Finding the right pressure for a chosen density of states near the Fermi level in NiSnPF (P4/mmm)

At what pressure does the density of states near the Fermi level of NiSnPF (P4/mmm) reach 1.03 states/eV per atom, to within 0.01 states/eV per atom? Calculations with LDA (VWN) in FLEUR answer the question. The structures used here come from an earlier relaxation with PBE, a different method from the one used for the values. The choice is limited, as the calculations can be carried out only at 0, 4, 8 and 12 GPa.

Starting at 0 GPa, we obtain 1.14 states/eV per atom.

The search began at an extreme setting, and the result came out too high. That leaves settings on one side only. Trying 4 GPa next gives 1.03 states/eV per atom. That lies within the tolerance, and no further runs are needed.